Finding the pressure that brings FeRu (Cmmm) to a chosen net spin moment per atom

To find where the net spin moment per atom of FeRu (Cmmm) comes to 1.644 μB, within 0.008 μB, we vary the pressure and calculate each setting with PBEsol in SIESTA. All calculations start from crystal structures that PBE has already relaxed. Each candidate setting must come from this list: 0, 4, 8, 12 and 16 GPa.

A first calculation at 0 GPa yields 1.691 μB. The search starts at an extreme setting, and the value there is too high. That leaves only one direction to go. Setting 8 GPa comes next and yields 1.599 μB.

Fitting a straight line to the last two runs, we expect the target at about 4.1 GPa. The run at 4 GPa, the nearest setting, returns 1.643 μB. That is within the tolerance, so the search stops here.

The following table collects each calculation from the text, in the sequence in which it ran.

| pressure (GPa) | net moment per atom (μB) |
|---|---|
| 0 | 1.691 |
| 8 | 1.599 |
| 4 | 1.643 |